Runs with r2SCAN in the unnamed code are used to find the share of Al replaced by In at which Al2Ga2Sb3As (R3m) has a lattice parameter c of 42.759 Å, to within 0.070 Å. Calculations are available only at the following settings: 0, 16.7, 66.7, 83.3 and 100 %.

At 0 %, the first run yields 41.856 Å.

The search proceeds to 66.7 % and obtains 42.769 Å. This follows from the first run, made at the edge of the range, having returned too low a value, which left only one side to explore. This is within the tolerance, and the search ends after two runs.